Crystals that contain titanium: matching a target formation energy

Among 8 crystals that contain titanium, one with a formation energy of -2.77 eV/atom is sought. The tolerance is 0.10 eV/atom. Candidates are calculated one after the other with PBEsol in GPAW. Earlier calculations supply the mean nearest-neighbour distance. The table gives it for every candidate.

```
candidate  structure  mean nearest-neighbour distance (Å)
Ti2Ta           P3m1                                 2.73
Hf5TiC2N4      P-3m1                                 2.24
ZrHfTi2O8         P2                                 1.95
TiSe            Pnma                                 2.51
TiMoC           P3m1                                 2.10
La2TiRuO6     P4/mmm                                 2.09
TiMoSi2         R-3m                                 2.49
ZrTiSi2       Pmn2_1                                 2.53
```

Earlier results for crystals that contain titanium show a trend. Those with a larger mean nearest-neighbour distance mostly have a higher formation energy. This guides the choice. The rule applies only to crystals that contain titanium. A first calculation for ZrHfTi2O8 gives -3.29 eV/atom. That is too low. The next candidate has a larger mean nearest-neighbour distance. It is La2TiRuO6, with a mean nearest-neighbour distance of 2.09 Å. It gives -2.72 eV/atom. This is the crystal sought. The search is complete.